Selecting among crystals that contain mercury by density

Which of 12 crystals that contain mercury reaches a density of 5.41 g/cm³, to within 0.20 g/cm³? Candidates are calculated in turn with PET-MAD-S 1.6 in UPET 0.3.1.

For all candidates, the mean atomic mass is available beforehand:

| candidate | mean atomic mass (u) |
|---|---|
| MgHgTe2 (R-3m) | 120 |
| Zn2Cd3HgSe6 (P3m1) | 95 |
| CdHg3Te4 (P-43m) | 153 |
| Mg2Zn3Cd2HgTe8 (Cm) | 106 |
| MgZnHgTe3 (Imm2) | 112 |
| LiHgCl3 (cubic perovskite) | 63 |
| Mg2ZnCd2HgTe6 (C2) | 109 |
| Hg2TeS (Pmmn) | 140 |
| Sr3CaHg2Sn2 (P-4m2) | 118 |
| HgPbS2 (R-3m) | 118 |
| SrHg2 (P6/mmm) | 163 |
| Ag2HgSi (F-43m) | 111 |

Within crystals that contain mercury, those with a higher mean atomic mass have mostly shown a higher density in earlier results, and the selection follows this rule. First, MgZnHgTe3 is calculated, giving a density of 5.74 g/cm³. The next candidate, Mg2Zn3Cd2HgTe8, has a lower mean atomic mass of 106 u, chosen because the last result was too high. Its result is 5.45 g/cm³. This is the crystal sought, and the search ends.